Finding a given mean nearest-neighbour distance among crystals that contain bromine

Goal: a mean nearest-neighbour distance of 2.8675 Å, within 0.0100 Å, among 8 crystals that contain bromine. Method vdW-DF2, program SIESTA, one crystal per run. Known mean atomic mass for all candidates:

<table>
<tr><th>candidate</th><th>mean atomic mass (u)</th></tr>
<tr><td>Ca6Sb3Br2Cl (P31m)</td><td>67</td></tr>
<tr><td>Ca6As3Br2Cl (P31m)</td><td>55</td></tr>
<tr><td>Ca6Bi3Br2Cl (P31m)</td><td>89</td></tr>
<tr><td>BiBr3 (P2_1/c)</td><td>112</td></tr>
<tr><td>TiPbBr6 (R3)</td><td>92</td></tr>
<tr><td>Ca6P3Br2Cl (P31m)</td><td>44</td></tr>
<tr><td>KBrO3 (P2_1/m)</td><td>33</td></tr>
<tr><td>Li4BrCl3 (Cmmm)</td><td>27</td></tr>
</table>

For crystals that contain bromine, earlier results give a trend: where the mean atomic mass is higher, the mean nearest-neighbour distance is mostly larger. The choice of candidates follows this.

1. Start with Ca6Bi3Br2Cl: 3.0207 Å.
2. Above target, so lower mean atomic mass next: Ca6As3Br2Cl, mean atomic mass 55 u, gives 2.9187 Å.
3. Linear estimate: mean atomic mass about 38 u. Closest remaining candidate KBrO3 (33 u): 1.9626 Å.
4. From the last two results, linearly, target at mean atomic mass ≈ 54 u. Ca6P3Br2Cl comes closest with 44 u and gives 2.8705 Å.

This crystal fits. No further candidates checked.